Which of 11 crystals that contain sulfur has a mean nearest-neighbour distance of 2.388 Å, within 0.040 Å? We calculate the mean nearest-neighbour distance for one candidate at a time. Each run uses r2SCAN in VASP.

Each candidate comes with a known mean atomic mass. Here are the values.

| candidate | structure | mean atomic mass (u) |
|---|---|---|
| Bi4Se3SI4 | Pm | 134.37 |
| CuBSeS | P-4 | 46.35 |
| Hg2S | Pn-3m | 144.41 |
| RbAuH2S2 | Pm | 58.10 |
| CuBiS2 | R-3m | 84.16 |
| Zn4Te2SeS | C2/m | 78.47 |
| TiGe2S2O4 | P1 | 35.69 |
| Y2SbTe2S | P-3m1 | 97.81 |
| Be3CuS4 | P-43m | 27.35 |
| PtS | wurtzite | 113.57 |
| LuAsS4 | I4_1/amd | 63.02 |

Earlier results for crystals that contain sulfur show a trend. Those with a higher mean atomic mass mostly have a larger mean nearest-neighbour distance. We use this to choose the next candidate.

1. Bi4Se3SI4 is calculated first. Its mean nearest-neighbour distance is 2.865 Å.
2. Too high. We move to a lower mean atomic mass and choose CuBiS2 (84.16 u). The result is 2.655 Å.
3. The last result is too high. We therefore try RbAuH2S2, whose mean atomic mass of 58.10 u is lower. This gives 1.806 Å.
4. The last two results give a linear estimate. The target should lie at a mean atomic mass of about 75.96 u. Among those left, Zn4Te2SeS is closest at 78.47 u. It yields 2.643 Å.
5. Draw a straight line through the last two points. It meets the target at a mean atomic mass of about 72.26 u. We take LuAsS4, with 63.02 u, which gives 2.274 Å.

The search ends here without a match. Based on the results so far and the rule that guided the search, the wanted crystal should have a mean atomic mass between 63.02 u and 78.47 u. None of the untried candidates has a mean atomic mass in that range. The closest result was that of LuAsS4, with 2.274 Å. The search took five runs in total.